Calculations with r2SCAN in the unnamed code, carried out for one candidate at a time, are used to find which of 13 crystals that contain tantalum has a density of states near the Fermi level of 0.54 states/eV per atom within 0.02 states/eV per atom.

The following table gives the known mean atomic mass of every candidate.

| candidate | structure | mean atomic mass (u) |
|---|---|---|
| Ta2NbN3 | P-6m2 | 82.80 |
| Sr2ZrTaO6 | I4/m | 54.34 |
| TaAu2 | I4/mmm | 191.63 |
| Ta2MoN3 | P-6 | 83.31 |
| ZrTaCu | I4mm | 111.91 |
| TaSi2Ge2C | P3m1 | 65.73 |
| TaMo2CN2 | P3m1 | 68.81 |
| Ta3V2N5 | Amm2 | 71.48 |
| TaW2C | R-3m | 140.16 |
| TiTaNb2N4 | P3m1 | 58.83 |
| TaAs2 | I4/mmm | 110.26 |
| Ta3SiGe4 | P-43m | 107.68 |
| Ta2Nb3As5 | C2/m | 101.52 |

For crystals that contain tantalum, previous results show a higher density of states near the Fermi level in most cases where the mean atomic mass is higher. This relation directs the search.

1. Ta3V2N5 is taken first and gives 0.07 states/eV per atom.
2. Since the result is too low, TaW2C is chosen next for its higher mean atomic mass (140.16 u). Its calculation yields 0.53 states/eV per atom.

The result matches the target of 0.54 states/eV per atom within the tolerance, so this is the crystal that was looked for.